### Finding the pressure at which SbSeS (C2/m) reaches a target band gap

At which pressure does the band gap of SbSeS (C2/m) reach 0.514 eV, within 0.005 eV? I answer this with PBE+D3(BJ) calculations in VASP. Runs are available at 0, 0.5, 1 and 1.5 GPa and at no other settings.

My first run is at 0 GPa. It gives 0.603 eV. My first run used the setting at one end of the range, and its result came out too high. That leaves only settings on one side, so I ran 1 GPa next, which gives 0.555 eV. Fitting a straight line to the last two runs, I expect the target near 1.85 GPa. The run at 1.5 GPa, the nearest option, gives 0.511 eV. The value is close enough to 0.514 eV, so I end the search after three runs.